### Control of the volume per atom of SiGeO4 (P2_1) by the pressure

To find where the volume per atom of SiGeO4 (P2_1) equals 10.6 Å³ within 0.2 Å³, we vary the pressure and calculate each setting with PBEsol in VASP. We compute this quantity only at 0, 3, 6 and 12 GPa.

The search begins at 6 GPa, which yields 11.9 Å³.

So far the value is too high. The known trend that pressure lowers the volume per atom points toward 12 GPa, and the run there produces 10.7 Å³. This run satisfies the tolerance and completes the search.